Reaching a wanted volume per atom in In6TeSe2S3 (Cm): a scan of the strain along [100] under uniaxial stress

At which strain along [100] under uniaxial stress does the volume per atom of In6TeSe2S3 (Cm) come to 28.71 Å³, within 0.03 Å³? This is answered with calculations using PET-MAD-S 1.6+D3(BJ) in UPET 0.3.1. The choice is limited to -3.6, -2.4, -1.2 and 0 %, because runs were possible only at these settings.

We start at 0 %, which gives 28.80 Å³. Up to this point the value was too high. It is known that stretching a crystal usually gives it more volume, so the search moved to -2.4 % and obtained 28.50 Å³.

The last two runs give a linear estimate of about -0.7 %. The nearest setting to this is -1.2 %, where the result is 28.65 Å³. No available setting meets the target. The results for -1.2 % and 0 % enclose 28.71 Å³, yet both lie outside the tolerance. Of these, -1.2 % comes closest with 28.65 Å³. Interpolating in a straight line gives about -0.7 % for the setting that would match.